In this section I look for the biaxial strain in the (001) plane that brings the strain normal to the plane of Mg3BN3 (P4/mmm) to 0.4 %, within 0.1 %, with calculations done in VASP at the PBEsol level. Only the settings -2, -1, +1 and +2 % were available for the runs.

A first run was made at +2 % and gave -0.8 %. Physics gives a clear hint here: a crystal that is stretched in a plane usually gets thinner across it. With the value too low, the next setting to try was +1 %, and it produced -0.4 %. A linear estimate from the last two runs puts the target near -1.0 %, so I chose the nearest available setting, -1 %, where the result is 0.4 %. This value is sufficiently close to the target, and so no further runs were needed.

To give a complete picture, the runs are set out below in the same order in which they were made.

```
strain (%)  normal strain (%)
2                        -0.8
1                        -0.4
-1                        0.4
```